Here the density of Nb3Co2NiRu6 (Pmm2) should come out at 10.82 g/cm³, within 0.02 g/cm³. The unknown is the pressure. We search for it with PET-OMat-S runs in UPET 0.3.1. The available settings are 0, 4, 8 and 12 GPa. No others can be run.

The first run is at 0 GPa. It gives 10.50 g/cm³. The result so far is too low. Physics gives a guide here: pressure raises the density. Following it, we choose 4 GPa and obtain 10.67 g/cm³. Fit a straight line to the last two points. It meets the target at about 7.5 GPa. So the next run is at 8 GPa, the nearest setting, and gives 10.83 g/cm³. This is within the tolerance, so the search ends.